**Finding a wanted ionisation energy among films that contain chlorine**

Among 10 films that contain chlorine, we look for an ionisation energy of 6.932 eV, give or take 0.100 eV. The candidates are calculated one after another using HSE06@PBE in GPAW. Structural relaxation was done in a separate step with PBEsol, ahead of these calculations.

Earlier work has given us the band gap for all candidates, shown in the following table.

\begin{tabular}{lrrr}
\hline
candidate & crystal structure & film & band gap (eV) \\
\hline
K2Na3Cl5(001) & – & 14 Å, K at the surface & 5.858 \\
Li5BrCl4(010) & Immm & 7.7 Å & 5.890 \\
LiAgCl2(110) & P4/mmm & 8.0 Å & 2.859 \\
Ca2NCl(11-20) & R-3m & 10.9 Å & 2.209 \\
NaCl(110) & rock salt & 15.8 Å & 5.686 \\
Na3Ag2Cl5(001) & – & 14 Å, Ag at the surface & 3.201 \\
RbCl(110) & CsCl type & 11.0 Å & 5.535 \\
CsBiClF5(11-20) & – & 8 Å, Cl at the surface & 3.825 \\
CsSrCl3(110) & Cmcm & 12.4 Å & 6.072 \\
Ca2SbCl(11-20) & P3m1 & 4.6 Å & 2.028 \\
\hline
\end{tabular}

For films that contain chlorine, earlier results suggest a simple guide: a larger band gap usually comes with a higher ionisation energy.

We start with LiAgCl2(110), whose ionisation energy comes out as 5.991 eV.

Since the result is below the target, we pick a crystal with a larger band gap, namely CsBiClF5(11-20) (3.825 eV). It gives 9.555 eV.

Drawing a straight line through the two latest results suggests a band gap of about 3.114 eV. The closest remaining candidate is Na3Ag2Cl5(001) (3.201 eV), which gives 6.902 eV.

This is close enough, so the search ends with this crystal after three runs.